Selection of point defects in crystals that contain nitrogen by substitution energy

Calculations with PBE in VASP 6.6.1 are used to search 11 point defects in crystals that contain nitrogen for a substitution energy of 2.15 eV, within 0.20 eV. One candidate is calculated at a time. Values of the change in volume per atom from earlier calculations are available for all candidates and are tabulated below.

| candidate | crystal structure | defect | change in volume (%) |
|---|---|---|---|
| ZrN | I4/mmm | Sc-doped, +3% biaxial strain in the (001) plane, cell of 32 atoms | -0.09 |
| YSc2InN4 | I4/mmm | Ga-doped, cell of 32 atoms | 0.00 |
| Al2GaN3 | Cm | Ge-doped, cell of 36 atoms | 1.10 |
| ScTiN2 | Pmmn | Mg-doped, cell of 32 atoms | 0.43 |
| In4PN3 | P-43m | Ge-doped, cell of 32 atoms | 1.06 |
| TiN | rock salt | Mo-doped, cell of 32 atoms | 0.35 |
| Ga3InN4 | P-43m | Zn-doped, cell of 32 atoms | -1.80 |
| LiZnN | half-Heusler | Hg-doped, cell of 48 atoms | 4.75 |
| Hf3N2 | R-3m | Zr-doped, cell of 35 atoms | 0.23 |
| TaWMoN3 | R3 | Nb-doped, +0.75% biaxial strain in the (0001) plane, cell of 24 atoms | 0.10 |
| Zr4HfN5 | I4/m | Cl-doped, cell of 40 atoms | 2.63 |

Earlier results for point defects in crystals that contain nitrogen show that those with a larger change in volume per atom mostly have a higher substitution energy. This guides the choice of the next candidate. A first calculation, for Zn-doped Ga3InN4, gives 0.84 eV. The result lies below the target, so Sc-doped ZrN is taken next because of its larger change in volume per atom of -0.09 %. It gives -0.47 eV. The value for Sc-doped ZrN departs from the target in the direction opposite to that expected. Factors other than the change in volume per atom are therefore involved. The search is continued. With the result too low, a candidate with a larger change in volume per atom is selected, namely Ge-doped Al2GaN3 at 1.10 %. It yields 2.74 eV. From a straight line through the previous two results, the target should lie at a change in volume per atom of about 0.88 %. The nearest remaining crystal, Ge-doped In4PN3 at 1.06 %, gives 2.14 eV. This crystal matches the target of 2.15 eV within the tolerance. The search ends after four runs.